We search for the biaxial strain in the (001) plane that brings the mean nearest-neighbour distance of Hf2VAlO8 (I-4) to 1.875 Å within 0.002 Å, using PET-OMat-S in UPET. Runs are available at 0, +1.2, +2.4 and +3.6 % and at no other setting.

We start at 0 % and obtain 1.849 Å. It is known that stretching a crystal usually moves its atoms apart. As the present result is too low, the search continues with +2.4 % and finds 1.874 Å. This falls inside the tolerance, and no further run is needed.